### On the pressure required for a prescribed lattice parameter c of BP (wurtzite)

Using VASP at the r2SCAN+rVV10 level, we search for the pressure at which the lattice parameter c of BP (wurtzite) equals 5.254 Å within 0.003 Å. The set of settings at which runs were possible comprises 0, 1.5, 3 and 6 GPa and no others.

An initial calculation at 6 GPa yields 5.229 Å. The current value is too low. As pressure usually shortens the lattice parameters, the appropriate next setting is 3 GPa, for which the calculation returned 5.256 Å. The value thus meets the target of 5.254 Å within the stated tolerance, and the search ends here after two runs.